The runs below search for the biaxial strain in the (0001) plane that gives Sn6S (P-31c) a mean nearest-neighbour distance of 2.8659 Å, allowing 0.0010 Å either way. They were done with rev-vdW-DF2 in VASP 6.6.1. The data set contains runs for -1, -0.5, 0, +0.5 and +1 %, and for no other settings.

The first setting tried is 0 %, and the result is 2.8588 Å. Because stretching a crystal usually moves its atoms apart, a value that is too low tells us which side to search next. The next setting is +1 %, with a result of 2.8718 Å. A linear estimate from the last two runs gives about +0.55 %. The next run is therefore at +0.5 %, the nearest available setting, and the result is 2.8655 Å. This meets the target of 2.8659 Å within the tolerance. The search took three runs in total.